Question: at which pressure does the mean nearest-neighbour distance of Lu2GaPt8Sb (R3m) reach 2.7123 Å, within 0.0020 Å? Calculations with PBEsol in VASP answer it. Runs are possible only at 0, 5, 10 and 20 GPa.

At 0 GPa, the first run gives 2.7238 Å. Because pressure usually brings the atoms closer together, a value that is too high points to 10 GPa as the next setting. It gives 2.7013 Å. The linear estimate from the last two runs is about 5.1 GPa, so the next run is at 5 GPa, the nearest setting: 2.7122 Å. The result is within tolerance, which ends the search after three runs.

Below are all runs from this page, in the order they were made.

```
pressure (GPa)	mean nearest-neighbour distance (Å)
0	2.7238
10	2.7013
5	2.7122
```